The biaxial strain in the (0001) plane is varied until the calculated density of MgSnO3 (R-3) comes within 0.01 g/cm³ of 5.66 g/cm³. All runs use PBEsol in VASP 6.6.1. Runs are restricted to the settings -1.5, -1, -0.5 and 0 %.

The first run, at 0 %, gives 5.59 g/cm³. At this stage the result was too low. It is known that stretching a crystal usually lowers its density. Accordingly, the search moved to -1 %, where the calculated value was 5.66 g/cm³. This result lies within the tolerance, and the search ended.